# Search for the strain along [001] under uniaxial stress at which Sr3Ru2O7 (I4/mmm) reaches a target mean nearest-neighbour distance

At which strain along [001] under uniaxial stress does the mean nearest-neighbour distance of Sr3Ru2O7 (I4/mmm) reach 2.141 Å, within 0.001 Å? Calculations with MACE-MPA-0 in MACE 0.3.16 answer this. The available settings are limited to -3.6, -2.4, -1.2 and 0 %.

A first run at -1.2 % yields 2.137 Å.

The current value is too low. It is known that stretching a crystal usually moves its atoms apart. The next setting is therefore 0 %, giving 2.140 Å. That is close enough to the target, so the search stops here.